### Selection of a crystal with a given quasiparticle mass enhancement from crystals of two elements

It is to be determined which of 10 crystals of two elements reaches a quasiparticle mass enhancement of 1.02, with a tolerance of 0.01. The calculations are run one candidate at a time in w2dynamics 1.1.5 on the bands of Quantum ESPRESSO 7.5, with PBEsol+DMFT. The crystal structures had been relaxed with r2SCAN before these calculations. The calculations assume a paramagnet at 600 K. For reference, maximum lasting d-shell moment is listed below for all candidates, taken from calculations made earlier.

| candidate | structure | max. lasting moment of a d shell (μB) |
|---|---|---|
| PdPt3 | I4/mmm | 0.079 |
| Hf2Co | I4/mcm | 0.139 |
| Al3Rh | P6_3/mmc | 0.000 |
| TaPd8 | I4/mmm | 0.027 |
| TiPd | Pmma | 0.308 |
| PtRh | P4/mmm | 0.205 |
| VN | WC type | 0.037 |
| GaRh | CsCl type | 0.053 |
| Al3Ru2 | I4/mmm | 0.023 |
| Pd3Pt | P-6m2 | 0.120 |

Previous calculations on crystals of two elements mostly show a larger quasiparticle mass enhancement for those with a larger maximum lasting d-shell moment. The search was guided accordingly.

GaRh is calculated first, and its quasiparticle mass enhancement comes out as 1.09. With the result above the target, Al3Rh is calculated next, as its maximum lasting d-shell moment of 0.000 μB is smaller. This yields 1.02. Since the result lies within the tolerance of the target, the search among the crystals is ended here, after two runs.